Among 10 crystals that contain aluminium, we look for one with a transverse speed of sound of 4.229 km/s, to within 0.100 km/s. Calculations use PW91 in VASP 6.6.1, one candidate per run.

Here are the candidates with their known mean atomic masses:

| candidate | structure | mean atomic mass (u) |
|---|---|---|
| AlRu | CsCl type | 64.03 |
| AlNi | CsCl type | 42.84 |
| AlGa2As3 | I-4m2 | 65.20 |
| Nb6AlIr | Pm-3 | 97.08 |
| AlB2N3 | I-4m2 | 15.10 |
| AlN | zinc blende | 20.49 |
| AlGa2Sb3 | I-4m2 | 88.62 |
| AlB2As3 | I-4m2 | 45.56 |
| AlAs | zinc blende | 50.95 |
| AlCo | CsCl type | 42.96 |

For crystals that contain aluminium, earlier results show that the transverse speed of sound is mostly lower where the mean atomic mass is higher. We let this guide the search.

For AlGa2Sb3, the first crystal calculated, the transverse speed of sound is 2.429 km/s. That's too low, so next is a crystal with a lower mean atomic mass: AlRu, at 64.03 u. It gives 3.661 km/s. A linear estimate based on the last two results gives a mean atomic mass of about 52.69 u. The closest remaining candidate, AlAs with 50.95 u, gives 3.337 km/s. This step, to AlAs, went against the expected trend and away from the target. So the mean atomic mass is only part of the picture, and the search continues. Because the result is too low, AlCo is calculated next. Its mean atomic mass of 42.96 u is lower, and it yields 4.187 km/s. That matches the target within the tolerance. This crystal is the one we were looking for.